**A target film height for ZrPtSn2Se8 (single layer): search over the biaxial strain in its plane**

The biaxial strain in its plane is sought at which the film height of ZrPtSn2Se8 (single layer) reaches 3.176 Å, within 0.004 Å. This is answered by calculations with PBEsol in GPAW. Only the settings 0, +0.75, +1.5 and +2.25 % are available for runs.

The first run is made at 0 %. It gives 3.229 Å. Too high a value was returned by the first run. That run had been made at an extreme setting. For this reason the remaining candidates all lie on one side, and +1.5 % is taken next. The result is 3.174 Å. This lies within the tolerance of the target. The search is finished after two runs.